Finding a crystal with a given refractive index among crystals that contain selenium

The task: find one of 11 crystals that contain selenium whose refractive index is 2.45, within 0.04. We calculate candidates one by one with PBEsol in VASP. We already know the minimum direct gap of every candidate from earlier calculations. Here they are.

```
candidate          minimum direct gap (eV)
KSeCN (Pbcm)                           3.6
NbCu3Se2S2 (Cmm2)                      1.9
RbAu3Se2 (P-3m1)                       1.6
Li2Ga2TeSe3 (C2)                       2.0
SrSe2 (I4/mcm)                         1.4
Mg2SeS (Pmn2_1)                        2.7
TaCu3Se3S (R3m)                        2.0
K6SeS2 (I4/mmm)                        2.3
Be4CdSe4S (Imm2)                       2.2
Mg6TeSeO12 (R-3)                       2.8
Ca2Zn2SeS3 (P3m1)                      1.4
```

Among crystals that contain selenium, a larger minimum direct gap mostly goes with a lower refractive index, as earlier results show. This guides our next pick. Li2Ga2TeSe3 goes first. It gives 2.55. Above the target. Next comes Be4CdSe4S, with a larger minimum direct gap of 2.2 eV. It gives 2.51. The result lies above the target. The next candidate needs a larger minimum direct gap. We take K6SeS2 (2.3 eV) and get 1.80. The search ends here without a match. The results so far and the search rule place the wanted minimum direct gap between 2.2 eV and 2.3 eV. No untried candidate falls in that range. The closest result is that of Be4CdSe4S, with 2.51.